We search 11 crystals that contain indium for one with a maximum zone-centre phonon frequency without LO shift of 647 cm⁻¹ to within 30 cm⁻¹, running MACE-MPA-0 calculations in MACE one candidate at a time.

For each candidate, the mean nearest-neighbour distance is known from earlier calculations and appears below.

```
candidate    structure  mean nearest-neighbour distance (Å)
YGaIn2O6         P-6m2                                2.106
In5Au3Sn3Sb       Amm2                                2.905
KInO2             R-3m                                2.290
GaIn2Sb2As        P3m1                                2.696
AlInO3             R32                                1.987
InNi2             C2/m                                2.498
Ga4InBN6          P3m1                                1.871
In3Cu4Sn          Pmm2                                2.631
InAu2         P6_3/mmc                                2.839
Li7InO4           Pmmm                                1.930
Zn4AlInO7     P6_3/mmc                                1.981
```

Earlier results for crystals that contain indium show that those with a larger mean nearest-neighbour distance mostly have a lower maximum zone-centre phonon frequency without LO shift. We use this to guide the choice. The first candidate is InAu2, with a maximum zone-centre phonon frequency without LO shift of 135 cm⁻¹. With the result below the target, the next choice is KInO2, which has a smaller mean nearest-neighbour distance of 2.290 Å. Its result is 477 cm⁻¹. A straight line through the last two results puts the target at a mean nearest-neighbour distance of about 2.017 Å. Of the crystals left, AlInO3 comes nearest, at 1.987 Å, and gives 655 cm⁻¹. That meets the target of 647 cm⁻¹, and this crystal is the one we were after.